Which pressure brings the volume per atom of CdF2 (fluorite) to 13.07 Å³, within 0.05 Å³? Calculations with PBEsol, done in Quantum ESPRESSO, settle this. The choice of setting is limited to 0, 2.5, 5 and 10 GPa.

Run 1 is at 5 GPa. It gives 12.54 Å³.

The value is too low. We know that pressure lowers the volume per atom. So we move to 0 GPa. The result is 13.07 Å³.

This is within the tolerance. The search ends.